This search asks which biaxial strain in the (001) plane gives BaNi3O4 (Cmmm) a net spin moment per atom of 0.16 μB, with a tolerance of 0.01 μB. The answer comes from a series of calculations with LDA in SIESTA. It is important to know that the atomic positions and cell shapes came from an earlier relaxation with r2SCAN. Only -4.5, -3, -1.5 and 0 % are available as settings for the runs, and any answer must be chosen from among them.

A first run at 0 % gives us 0.19 μB. Since the first run sat at the edge of the available settings and its value was too high, all remaining candidates lie on one side. Of these, -1.5 % comes next, and it gives 0.15 μB. This is close enough to 0.16 μB to count as a match, so no further runs are needed. In total we made two runs. By interpolating between our results, we find that exactly 0.16 μB corresponds to about -1.12 %.